# Locating the biaxial strain in the (110) plane at which Cu2HgGeS4 (I-42m) reached the desired maximum zone-centre phonon frequency without LO shift

The question was at which biaxial strain in the (110) plane the maximum zone-centre phonon frequency without LO shift of Cu2HgGeS4 (I-42m) would reach 369 cm⁻¹, within 1 cm⁻¹. Calculations with r2SCAN in the unnamed plane-wave code were used to answer it. No settings other than -1, -0.5, 0, +0.5 and +1 % could be used for the runs.

A first run was made at 0 %. It gave 373 cm⁻¹. As the result lay above the target and the direction was not yet known, a second run was made at −1 %. This gave 380 cm⁻¹. A linear estimate from the last two runs placed the target near +0.57 %. The run was made at the nearest available setting, +0.5 %, and gave 369 cm⁻¹. This lay within the tolerance of the target, and the search ended there after three runs.

The entries in the table below follow the sequence in which the calculations were performed.

```
strain (%)  max. phonon at Γ, no LO shift (cm⁻¹)
0                                            373
−1                                           380
0.5                                          369
```